Sought here is a crystal among 11 crystals of space group Fmm2 with a mean nearest-neighbour distance of 2.5010 Å, within 0.0200 Å. Values come from PBE in the unnamed plane-wave code, one candidate at a time. For guidance, the known mean atomic mass of each candidate appears in the following table.

| candidate | mean atomic mass (u) |
|---|---|
| Cr2Fe2Ni | 54.88 |
| Al2In2As3P | 67.42 |
| MgZn3Cd8Pd2Pt2 | 107.67 |
| CuAg11Sn4 | 107.81 |
| Cs2SnI3Br2Cl | 106.72 |
| Rb2HfI3Cl3 | 92.94 |
| Cs2SnI3Cl3 | 96.84 |
| Ga3InSb2As2 | 89.67 |
| SiGe4Sn3 | 84.34 |
| CoNi2Cu3Rh2 | 71.60 |
| GaIn3As2P2 | 78.25 |

Earlier results for crystals of space group Fmm2 show that those with a higher mean atomic mass mostly have a larger mean nearest-neighbour distance. This guides the choice. Starting with CoNi2Cu3Rh2 gives 2.5524 Å. Too high. Turning to a lower mean atomic mass, the next candidate is Al2In2As3P (67.42 u), which gives 2.4871 Å. This crystal is the one sought, matching 2.5010 Å. The search ends after two runs.